## Screening crystals that contain tungsten for a chosen formation energy

In this example we search 11 crystals that contain tungsten for a formation energy of −1.59 eV/atom, allowing 0.07 eV/atom, and we calculate the formation energy of one candidate at a time with PBE in GPAW.

The mean atomic mass of each candidate is known beforehand and is listed below.

```
candidate  structure  mean atomic mass (u)
Ta2NbWS8        P2/m                    75
TiWGe2          Pmm2                    94
Co2WMoO8          P2                    44
TaWN            P3m1                   126
TaWMoP3         P3m1                    92
Zn2WGeO6          R3                    48
TiW        CsCl type                   116
AlWCN           P3m1                    59
V3WSi8          Immm                    47
FeW3           Fm-3m                   152
W2MoSi6         Fmmm                    70
```

Among crystals that contain tungsten, a higher mean atomic mass has mostly gone together with a higher formation energy in earlier results. We use this trend to decide which candidate to try next. For the first candidate, TiW, the formation energy comes to 0.11 eV/atom. As the last result is too high, we pick Co2WMoO8, whose mean atomic mass of 44 u is lower, and find −1.60 eV/atom. The result lies close enough to the target of −1.59 eV/atom, and this crystal is therefore the one sought.